At what share of S replaced by Se does the density of states near the Fermi level of FeCo8S8 (Fm-3m) come to 0.569 states/eV per atom, within 0.004 states/eV per atom? This is answered by calculations with PBEsol, carried out in VASP. Within this data set, results can only be looked up at 0, 37.5, 50, 75 and 100 %.

At 50 %, the first calculation gives 0.527 states/eV per atom. Since the value is too low and the direction is not yet known, a second run is made at 75 %. The result is 0.556 states/eV per atom.

The direction was right, but the step was too short. The next run, at 100 %, gives 0.567 states/eV per atom. This meets the target of 0.569 states/eV per atom within the tolerance. The search took three runs in total.

All runs from this section appear in the table that follows, listed in the order they were made.

```json
[
  {"share replaced (%)": 50, "DOS within 0.4 eV of the Fermi level (states/eV per atom)": 0.527},
  {"share replaced (%)": 75, "DOS within 0.4 eV of the Fermi level (states/eV per atom)": 0.556},
  {"share replaced (%)": 100, "DOS within 0.4 eV of the Fermi level (states/eV per atom)": 0.567}
]
```